This entry searches 11 crystals of two elements for a band gap of 2.17 eV within 0.20 eV, calculating one candidate at a time by HSE06 in VASP 6.6.1. For every candidate I already have the mean atomic mass, as the following table shows.

| candidate | structure | mean atomic mass (u) |
|---|---|---|
| Ga2O3 | Pbcn | 37 |
| BaBr2 | fluorite | 99 |
| AlPd3 | Cu3Au type | 87 |
| Pd3Sn | Fm-3m | 109 |
| SrPb3 | Cu3Au type | 177 |
| Ni2Si | antifluorite | 48 |
| GeSe2 | P3_121 | 77 |
| TiO2 | P6_3/mmc | 27 |
| Na2Se | Pn-3m | 42 |
| WO3 | P4/nmm | 58 |
| Ga2Te3 | Cc | 104 |

In earlier results for crystals of two elements, crystals with a higher mean atomic mass mostly had a smaller band gap. I rely on this when picking the next candidate.

A first calculation, for Ga2Te3, gives a band gap of 1.38 eV. Too low. I therefore pick AlPd3, whose mean atomic mass is lower at 87 u, and obtain 0.00 eV. This goes against the rule: AlPd3 lies further from the target than before. So mean atomic mass alone does not settle the matter, and I continue. To bring the value up I take Na2Se, whose mean atomic mass of 42 u is lower. It yields 2.28 eV. So this is the crystal the search was meant to find.